For 13 crystals of space group I-4m2 that contain selenium, the Debye temperature is calculated successively with PBEsol in VASP 6.6.1 until one is found with a value of 255 K, within 5 K. Earlier calculations provide the volume per atom of each candidate, as listed in the following table.

| candidate | volume per atom (Å³) |
|---|---|
| Zn2CdTe2Se | 27.9 |
| In2AgAsSe2 | 27.7 |
| MgZn2Se3 | 23.6 |
| BeCd2Se3 | 24.0 |
| Zn2CdSe2S | 23.1 |
| Cd3SeS2 | 25.9 |
| Hg3Se2S | 27.8 |
| Cd3Te2Se | 32.1 |
| Mg3Te2Se | 30.8 |
| Hg3Te2Se | 32.7 |
| Zn4CdSe3S2 | 22.1 |
| Be4CdSe3S2 | 17.6 |
| Zn3Te2Se | 26.0 |

Prior results for crystals of space group I-4m2 that contain selenium suggest that the Debye temperature is mostly lower where the volume per atom is larger, and the search makes use of this relation.

The first calculation concerns Zn3Te2Se and yields a Debye temperature of 237 K. The value lies below the target. The next candidate is therefore BeCd2Se3, with a smaller volume per atom of 24.0 Å³, and its calculation yields 227 K. The calculation for BeCd2Se3 departs from the target rather than approaching it. This indicates that other factors besides the volume per atom play a part. The search goes on. As the result is too low, Zn4CdSe3S2 is chosen next, its volume per atom of 22.1 Å³ being smaller. It produces 273 K. The last two results, taken along a straight line, suggest a volume per atom near 22.8 Å³. Among those not yet calculated, Zn2CdSe2S comes closest at 23.1 Å³. Its result is 251 K. This crystal is therefore the one sought, and the search concludes.